This search looks for the pressure at which the lattice parameter a of NaCl (rock salt) equals 5.318 Å, to within 0.020 Å. All runs are done with PBEsol in VASP. The available settings are 0, 2, 4, 6 and 8 GPa, and no others can be run.

The first setting is 0 GPa, and it gives 5.594 Å. The current result is too high, and pressure usually shortens the lattice parameters. The search therefore continues with 4 GPa, which gives 5.384 Å. A straight line through the last two points crosses the target at about 5.3 GPa. Of the available settings, 6 GPa is nearest. It gives 5.310 Å. This is within the tolerance, and the search ends after three runs.

For reference, the runs described so far are listed below in their original order.

| pressure (GPa) | a (Å) |
|---|---|
| 0 | 5.594 |
| 4 | 5.384 |
| 6 | 5.310 |